## The band gap of crystals of three elements: a targeted search

The question addressed here is which of 13 crystals of three elements reaches a band gap of 0.94 eV, allowing a deviation of 0.08 eV. Candidates were calculated singly with optB88-vdW in VASP. Structural relaxation was carried out beforehand with rev-vdW-DF2, and the resulting structures were used without further change. The table below lists the mean atomic mass of each candidate, which is already known.

| candidate | structure | mean atomic mass (u) |
|---|---|---|
| AlBN2 | P3m1 | 16.5 |
| Al3B5P8 | Pmm2 | 23.9 |
| CdSnCl4 | C2/m | 62.2 |
| ReMoTe4 | P-6m2 | 132.1 |
| NbPI | P-6m2 | 83.6 |
| TiMoTe4 | P-3m1 | 109.0 |
| TiWTe4 | P-6m2 | 123.7 |
| B6PN5 | R32 | 13.8 |
| Ge3SnBr8 | P-6m2 | 81.3 |
| GeSnSe2 | Pmc2_1 | 87.3 |
| Ga4TeSe3 | P6_3mc | 80.4 |
| MoTeSe | P-3m1 | 100.8 |
| WBiBr | P-6m2 | 157.6 |

For crystals of three elements, earlier results indicate that the band gap is mostly smaller where the mean atomic mass is higher. The choice of candidates follows this tendency.

Starting with NbPI, the result is 0.00 eV. The next candidate is Al3B5P8, selected for its lower mean atomic mass of 23.9 u, since the previous value was too low. Its result is 0.76 eV. To raise the result, a candidate with a lower mean atomic mass is needed. AlBN2, at 16.5 u, gives 1.99 eV. The search ends here without a match. Going by the results so far and the rule that guided the search, the wanted crystal should have a mean atomic mass between 16.5 u and 23.9 u, but none of the untried candidates falls in that range. The closest result was that of Al3B5P8, at 0.76 eV.